We want to find the biaxial strain in the (010) plane at which FeCo2NiB2 (Cm) has a density of 7.93 g/cm³, to within 0.02 g/cm³, using PET-OMat-S calculations in UPET. Calculations are available only at the following settings: -2, -1, 0, +1 and +2 %.

Starting at 0 %, the result is 8.02 g/cm³. With the result too high, we can rely on a simple physical fact: stretching a crystal usually lowers its density. The setting that this suggests next is +2 %, and it gives 7.85 g/cm³.

A straight line through the last two runs reaches the target at about +1.1 %. The nearest available setting is +1 %, which gives 7.93 g/cm³. This is close enough to 7.93 g/cm³ to end the search, which took three runs in total.